Search among 13 films with (010) faces for an electron affinity of 4.84 eV (tolerance 0.10 eV). Each candidate run separately, RPBE in VASP 6.6.1. Crystal structures were relaxed with PBEsol before these calculations. Earlier calculations give the following band gap for the candidates.

| candidate | crystal structure | film | band gap (eV) |
|---|---|---|---|
| TaAlO4(010) | C2/c | 15.0 Å | 3.13 |
| PtGeO3(010) | Cc | 17.6 Å | 0.45 |
| Ta2O5(010) | Cmmm | 13.0 Å | 0.99 |
| PbF2(010) | Pnma | 7.7 Å | 4.43 |
| PtI2(010) | P2_1/c | 17.0 Å | 0.53 |
| CaH2(010) | Pnma | 7.1 Å | 3.16 |
| YTaO4(010) | P2_1/c | 9.9 Å | 3.71 |
| ZnCdF4(010) | Cmmm | 14.0 Å | 2.88 |
| Ba2LaTaO6(010) | C2/m | 12.1 Å | 2.32 |
| HfO2(010) | P2_1/c | 5.2 Å | 1.80 |
| Mg3ZnO4(010) | C2/m | 6.0 Å | 1.56 |
| InAlN2(010) | Pmc2_1 | 17.3 Å | 1.07 |
| Nb2O5(010) | Pmmn | 12.9 Å | 1.28 |

Earlier results for films with (010) faces show that a larger band gap mostly goes with a smaller electron affinity. This guides the choice of candidates here.

Began with PbF2(010), which gives 2.00 eV. To bring the result up, Mg3ZnO4(010) is calculated next, with a smaller band gap of 1.56 eV. It gives 3.03 eV. This is too low, so the next candidate has a smaller band gap: PtGeO3(010), with 0.45 eV. It gives 5.18 eV. Linear estimate: band gap about 0.63 eV. Closest remaining candidate PtI2(010) (0.53 eV): 4.85 eV. Accepted as the crystal looked for. Total: four runs.